We searched 10 crystals that contain indium for one with an effective hole mass of 1.26 mₑ (within 0.06 mₑ). Candidates were calculated one after another with vdW-DF2 in SIESTA 5.4.2. Before these calculations, all structures had already been relaxed with PBE. Values of minimum direct gap for all candidates were available from earlier calculations:

| candidate | structure | minimum direct gap (eV) |
|---|---|---|
| AlGaIn2P4 | R3m | 0.8 |
| YAlIn2N4 | Cm | 1.1 |
| GaIn2BiO6 | R3 | 2.4 |
| AlGaIn2N4 | Cm | 0.9 |
| YAl2InN4 | Cm | 1.9 |
| YGa2InN4 | Cm | 0.8 |
| Ba2NbInO6 | P4/mmm | 1.3 |
| Ga2InB3N6 | P3m1 | 0.7 |
| ScAlIn2N4 | Cm | 1.5 |
| AlGaIn2O6 | R3 | 2.0 |

Earlier results for crystals that contain indium showed that those with a larger minimum direct gap mostly have a larger effective hole mass. This guided the choice of candidates.

1. The first candidate was Ba2NbInO6, and its effective hole mass came out as 0.67 mₑ.
2. The result fell short of the target, so we went to YAl2InN4, whose minimum direct gap of 1.9 eV is larger. It gave 0.71 mₑ.
3. Since the result was too low, we chose GaIn2BiO6, with a larger minimum direct gap (2.4 eV). Its result was 2.84 mₑ.
4. Following a straight line through the last two points, we aimed for a minimum direct gap of about 2.0 eV. The nearest remaining crystal, AlGaIn2O6 at 2.0 eV, gave 1.80 mₑ.

No crystal was found. The rule used for the search, together with the results up to that point, placed the required minimum direct gap between 1.9 eV and 2.0 eV. None of the remaining candidates had a value there. Of the crystals computed, AlGaIn2O6 came closest, with 1.80 mₑ.